Problem: find the strain along [110] under uniaxial stress for which the density of Zr3Pd5 (P4/mmm) is 9.272 g/cm³, within 0.005 g/cm³. Method: calculations with PET-OMat-S, carried out in UPET. Calculations can only be carried out at the following settings: 0, +0.75, +1.5 and +2.25 %.

We start at 0 %. The result is 9.376 g/cm³. It is known that stretching a crystal usually lowers its density. Since the value so far is too high, this points the search toward +1.5 %, and that setting gives 9.307 g/cm³. From a straight line through the two latest points, the target should be near +2.26 %. At +2.25 %, the nearest possible setting, we get 9.270 g/cm³. That result is close enough to 9.272 g/cm³, and the search stops after three runs.